Calculations with r2SCAN in VASP 6.6.1 were used to determine at which biaxial strain in the (001) plane the volume per atom of Ge4SnTe5 (Cm) comes to 29.27 Å³, within 0.06 Å³. Runs are available at -1.2, 0, +1.2 and +2.4 % and at no other settings, which means the setting in question can only be one of these.

The initial run is made at 0 % and gives 29.10 Å³.

It is known that stretching a crystal usually gives it more volume. With the current value too low, this pointed the search toward +1.2 %, and the run there gave 29.38 Å³.

Although 29.27 Å³ falls between the results of the adjacent settings 0 % and +1.2 %, neither lies within the tolerance, so the search ends without a match. The best available setting is +1.2 %, giving 29.38 Å³, and interpolating linearly between the two results gives about +0.7 %.